Exercise: at which biaxial strain in the (0001) plane does the maximum zone-centre phonon frequency without LO shift of SrPtTeO6 (P312) reach 668.6 cm⁻¹, within 0.9 cm⁻¹? Calculations with PBEsol in the unnamed code answer this. We may compute the crystal at -4.5, -3, -1.5 and 0 % and at no other setting.

A first run at −1.5 % yields 662.6 cm⁻¹. One run below the target fixes no direction, so a second is made at −3 %, giving 668.7 cm⁻¹. This lies within the tolerance, so the search ends after two runs.